### The hunt through crystals that contain cadmium for a given volume per atom

To find which of 11 crystals that contain cadmium reaches a volume per atom of 23.03 Å³, to within 0.60 Å³, the candidates go through r2SCAN calculations in GPAW one at a time.

The mean atomic mass of every candidate is already known and listed below.

| candidate | structure | mean atomic mass (u) |
|---|---|---|
| Cd2HgTe2S | P3m1 | 118.8 |
| ZnCd3O4 | P-6m2 | 58.3 |
| ZnCd2Ge | F-43m | 90.7 |
| CdSnTeSe | P4/mmm | 109.4 |
| CdPb3 | Cu3Au type | 183.5 |
| MgCd2Se2S | P3m1 | 73.2 |
| LiLaCdSb2 | Pmmm | 100.4 |
| MgCdB4H16 | Cmm2 | 8.9 |
| CdSe | rock salt | 95.7 |
| AlCd2AgS4 | I-42m | 61.0 |
| CdCu2GeTe4 | Fmm2 | 102.8 |

The search is guided by earlier results for crystals that contain cadmium, in which a higher mean atomic mass usually came with a larger volume per atom. First up is Cd2HgTe2S, which gives 31.80 Å³. The result is too high. Aiming lower, we pick a candidate with a lower mean atomic mass, namely AlCd2AgS4 with 61.0 u, and obtain 23.27 Å³. This crystal meets the target, and the search stops here.